# Searching phosphorus-doped crystals for a target substitution energy

Among 11 phosphorus-doped crystals, we look for one with a substitution energy of 2.43 eV, within 0.20 eV. Each candidate is calculated in turn with SevenNet-l3i5 in SevenNet.

The candidates and their changes in volume per atom, as found in earlier calculations, are these:

```
candidate,crystal structure,defect,change in volume (%)
Si5Ge3,R3m,"P-doped, cell of 32 atoms",0.12
SiGeO4,C222_1,"P-doped, cell of 24 atoms",6.19
Ge,diamond,"P-doped, cell of 32 atoms",-0.46
Hf2InC,P6_3/mmc,"P-doped, cell of 32 atoms",2.17
TaNbC,P3m1,"P-doped, cell of 27 atoms",2.93
Tl3SbS3,R3m,"P-doped, cell of 28 atoms",-0.97
SrPd3O4,Pm-3n,"P-doped, cell of 32 atoms",2.49
AlGaO3,R32,"P-doped, cell of 40 atoms",4.30
SrCaRu2O6,Amm2,"P-doped, cell of 30 atoms",3.88
TaNbC2,P-6m2,"P-doped, cell of 32 atoms",2.87
TaNbN2,Pmm2,"P-doped, cell of 32 atoms",2.16
```

Earlier results for phosphorus-doped crystals show that those with a larger change in volume per atom mostly have a higher substitution energy. This guides the choice among the candidates.

1. The calculation for P-doped Si5Ge3, the first candidate, gives 0.30 eV.
2. Since the value falls short of the target, P-doped TaNbN2 follows, with a larger change in volume per atom of 2.16 %. It yields 2.26 eV.

This crystal is therefore the one sought, and the search ends after two runs.